## Tuning the density of AlW3 (Immm) by varying the strain along [001] under uniaxial stress

We look for the strain along [001] under uniaxial stress that brings the density of AlW3 (Immm) to 14.471 g/cm³, with a tolerance of 0.010 g/cm³, using EAM calculations in LAMMPS. The runs are restricted to 0, +1.2, +2.4 and +3.6 %, and no other settings can be used.

Starting at 0 %, we obtain 14.550 g/cm³.

The value so far is too high. Since stretching a crystal usually lowers its density, the next setting should be +1.2 %, which gives 14.478 g/cm³.

That is within the tolerance, so the search finishes after two runs.